# Identifying a crystal with a set mean nearest-neighbour distance among crystals that contain niobium

Among 13 crystals that contain niobium, we search for one with a mean nearest-neighbour distance of 2.7793 Å within 0.0300 Å. Candidates are computed one by one using r2SCAN in the unnamed code.

Each candidate's mean atomic mass, available beforehand, is tabulated below.

```
candidate           mean atomic mass (u)
LuNbO4 (P2/c)                      55.31
ZrTaNbRu3 (P4mm)                  111.38
Nb6PbSe16 (Amm2)                   88.18
Hf3NbO8 (P2/m)                     63.03
TiTaNb2C4 (I-4m2)                  57.83
Nb3W5 (Im-3m)                     149.74
NbAl (I4_1/amd)                    59.94
NbVO4 (I4_1md)                     34.64
NbNiMo2 (Heusler)                  85.87
NbB2 (I4_1/amd)                    38.18
SrCaNb2O6 (P4/mmm)                 40.95
Zr3TiNb2N6 (C2/m)                  49.28
TaNb2Bi3 (Cm)                     165.62
```

Guided by earlier results for crystals that contain niobium, in which a higher mean atomic mass mostly accompanies a larger mean nearest-neighbour distance, the search picks candidates accordingly.

For Hf3NbO8, the first candidate, the calculated mean nearest-neighbour distance is 2.0624 Å. A higher mean atomic mass is needed, and Nb3W5 (149.74 u) is calculated next, returning 2.7811 Å. This crystal is the one sought, and the search ends after two runs.